Determination of the shear strain between [001] and [010] at which Al2Ga2AsP3 (Amm2) attains a prescribed mean nearest-neighbour distance

The task is to find the shear strain between [001] and [010] at which the mean nearest-neighbour distance of Al2Ga2AsP3 (Amm2) reaches 2.3999 Å, within 0.0008 Å. This is answered by calculations with GFN1-xTB in tblite 0.8.0. The settings for which runs can be made are limited to 0, +1.8, +3.6 and +5.4 %. Values between or beyond these cannot be calculated.

The first run, at 0 %, gives 2.4049 Å.

The first run, at the extreme setting, gave a value that was too high, which leaves only one direction open. The run at +1.8 % comes next and yields 2.3996 Å. This lies within the tolerance of the target value, and no further runs are needed.